# Finding a crystal of a chosen effective electron mass among crystals of space group Fm-3m

Sought: which of 9 crystals of space group Fm-3m has an effective electron mass of 0.25 mₑ, within 0.02 mₑ. The effective electron mass is calculated with PBEsol in CP2K, one candidate at a time.

Earlier calculations give the following values of minimum direct gap for the candidates.

```json
[
  {"candidate": "K2TlBiCl6", "minimum direct gap (eV)": 1.68},
  {"candidate": "Ca2ZrTiO6", "minimum direct gap (eV)": 2.40},
  {"candidate": "Na3InF6", "minimum direct gap (eV)": 4.68},
  {"candidate": "KLaTi2O6", "minimum direct gap (eV)": 1.66},
  {"candidate": "Li3InF6", "minimum direct gap (eV)": 4.81},
  {"candidate": "K2NaRhF6", "minimum direct gap (eV)": 1.89},
  {"candidate": "K3InF6", "minimum direct gap (eV)": 5.25},
  {"candidate": "Rb2TlBiCl6", "minimum direct gap (eV)": 1.69},
  {"candidate": "Cs2TeCl6", "minimum direct gap (eV)": 2.69}
]
```

The choice was guided by earlier results for crystals of space group Fm-3m: where the minimum direct gap is larger, the effective electron mass is mostly larger as well. Li3InF6 is calculated first. Its effective electron mass comes out as 0.67 mₑ. The result is too high, so a crystal with a smaller minimum direct gap is taken next: Ca2ZrTiO6, with 2.40 eV. It gives 0.55 mₑ. To bring the result down, K2TlBiCl6 is calculated next, with a smaller minimum direct gap of 1.68 eV. It gives 0.26 mₑ. With 0.26 mₑ, K2TlBiCl6 meets the target. This took three runs.